This entry tracks a search over shear strain between [001] and [010] for GeO2 (Pbcn). The target is a minimum optical phonon frequency of 174 cm⁻¹ within 1 cm⁻¹, and each run uses PBEsol in the unnamed plane-wave code. Runs can be done at 0, +1.8, +3.6 and +5.4 % only.

A first run is made at 0 % and gives 189 cm⁻¹.

With the starting run at the edge of the range and its value too high, all remaining candidates lie on one side. Result for +1.8 %: 186 cm⁻¹.

Not far enough yet. Continuing to +5.4 % yields 174 cm⁻¹.

Close enough to 174 cm⁻¹. Done after three runs.